**Search over strain along [110] under uniaxial stress for the density of NbCo4W (F-43m)**

Target for NbCo4W (F-43m): density of 11.990 g/cm³, tolerance 0.005 g/cm³. The setting varied is strain along [110] under uniaxial stress. Calculations use PBEsol in VASP. Runs are possible only at -2.25, -1.5, -0.75 and 0 %.

The first calculation, at -2.25 %, returns 12.025 g/cm³. Current result: too high. Because stretching a crystal usually lowers its density, -1.5 % is the setting to try next. The run gives 11.990 g/cm³. The target is met within tolerance after two runs. No further runs.